The aim is to find the volume per atom at which the pressure of BaTe (CsCl type) reaches −1.9 GPa, within 0.2 GPa. This is determined by calculations with PBEsol in VASP. Runs can be carried out at 34.315, 35.42, 35.909, 38.242 and 39.009 Å³ only.

At 38.242 Å³, the starting point, the calculation returns −1.2 GPa. At this stage the result is too high. It is known that a smaller volume means a higher pressure. The search therefore moves to 39.009 Å³, where the calculated value is −1.9 GPa. This result is within the tolerance, and the search ends after two runs.